Calculations with PBEsol, performed in VASP, were used to establish at which pressure the Drude plasma energy of CoPt (P4/mmm) came to 7.10 eV within a tolerance of 0.01 eV. No settings other than 0, 1.5, 3, 4.5 and 6 GPa could be used for the runs.

A first calculation was carried out at 4.5 GPa and gave 7.17 eV. The result exceeded the target. With only one run, the direction of change was not yet known, so a further run was made at 3 GPa, which gave 7.14 eV. Drawing a straight line through the two most recent results gave an estimate of about 1.0 GPa. At 1.5 GPa, the nearest setting available, the value was 7.10 eV. As this was within the tolerance, the search stopped at that point.